The goal is a crystal with a density of states near the Fermi level of 1.61 states/eV per atom, within 0.04 states/eV per atom, from among 9 crystals of the Cu3Au type. Each candidate is computed separately using PBEsol in ABINIT 10.8.3. The crystal structures were relaxed beforehand with PBE.

For all candidates, the mean atomic mass is known in advance. The values are as follows.

| candidate | mean atomic mass (u) |
|---|---|
| TaIr3 | 189.40 |
| Ti3Nb | 59.13 |
| TaAl3 | 65.47 |
| TaCo3 | 89.44 |
| TaRh3 | 122.42 |
| Nb3Si | 76.70 |
| Ti3Ag | 62.87 |
| TaRu3 | 121.04 |
| Ir3Si | 151.19 |

The choice is guided by earlier results for crystals of the Cu3Au type. In these, a higher mean atomic mass mostly accompanies a lower density of states near the Fermi level. Starting with TaRu3, the result is 1.16 states/eV per atom. Since the value is too low, the search moves to a lower mean atomic mass. Nb3Si, with 76.70 u, gives 0.99 states/eV per atom. Contrary to the expected tendency, Nb3Si lies further from the target than before. The mean atomic mass alone does not decide the outcome, and the search goes on. To raise the value, a candidate with a lower mean atomic mass is taken: Ti3Nb, at 59.13 u. The result is 1.61 states/eV per atom. This crystal fulfils the condition. The search ends after three runs.